### Finding the share of Si replaced by Sn that gives SiO2 (rutile) a chosen lattice parameter a

The question is this. At which share of Si replaced by Sn does the lattice parameter a of SiO2 (rutile) reach 4.5175 Å, within 0.0300 Å? We answer it with calculations using PBEsol in VASP 6.6.1. Not every setting can be computed. The runs are limited to 0, 25, 50, 75 and 100 %.

Our first run is at 0 %. It yields 4.1940 Å. The opening run, at one extreme of the settings, fell short of the target. Because of this, only settings on one side are left. We try 25 % next and obtain 4.3545 Å.

A linear estimate from the last two runs puts the target at about 50 %. The closest setting we can use is 50 %, and it gives 4.5124 Å. That is close enough to 4.5175 Å, and we can stop here.